# Crystals of two elements with a specified effective electron mass

This section searches 12 crystals of two elements for an effective electron mass of 0.470 mₑ within 0.020 mₑ, calculating one candidate after another with LDA in GPAW. Before the calculations reported here, each structure was relaxed using PBE.

The minimum direct gap of each candidate is known from earlier calculations and is listed below.

\begin{tabular}{lr}
\hline
candidate & minimum direct gap (eV) \\
\hline
Cs2O (R-3m) & 0.89 \\
GeO2 (P6\_322) & 3.14 \\
MgTe (P6\_3mc) & 2.13 \\
CaF2 (Pnma) & 7.10 \\
AlP (R-3m) & 0.68 \\
ZnS (P6\_3mc) & 1.81 \\
Si3N4 (P31c) & 4.56 \\
SnO2 (P6\_322) & 1.89 \\
ZnTe (wurtzite) & 0.92 \\
MgS (P6\_3mc) & 3.11 \\
SrF2 (Pnma) & 6.62 \\
Nb2O5 (Pmm2) & 2.06 \\
\hline
\end{tabular}

In earlier results for crystals of two elements, the effective electron mass mostly rises with the minimum direct gap: a larger minimum direct gap goes with a larger effective electron mass. The candidates are chosen accordingly.

Starting with MgTe, the calculated effective electron mass is 0.159 mₑ. The value is below the target, which calls for a larger minimum direct gap. SrF2, at 6.62 eV, gives 0.470 mₑ. The tolerance is met, and this crystal is the one looked for. The search took two runs.